I search for the strain along [0001] under uniaxial stress at which the volume per atom of GaAgO2 (R-3m) comes to 12.605 Å³, accepting a deviation of 0.010 Å³. Each run is an LAK calculation in VASP 6.6.1. For the calculations, I am limited to -0.8, 0, +0.8 and +1.6 %.

A first run at +1.6 % yields 12.681 Å³. +0.8 % is the next setting I try, because the value is too high and stretching a crystal usually gives it more volume. It yields 12.624 Å³. The direction was right, the step too small, so I try −0.8 % further on, which gives 12.516 Å³. I choose 0 %, which lies between −0.8 % and +0.8 %, because the target lies between their results. This gives 12.571 Å³. The target of 12.605 Å³ lies between the results for 0 % and +0.8 %, which are neighbouring settings, but neither result is within the tolerance. The closest is +0.8 %, with 12.624 Å³. A straight line between the two results reaches the target at about +0.51 %.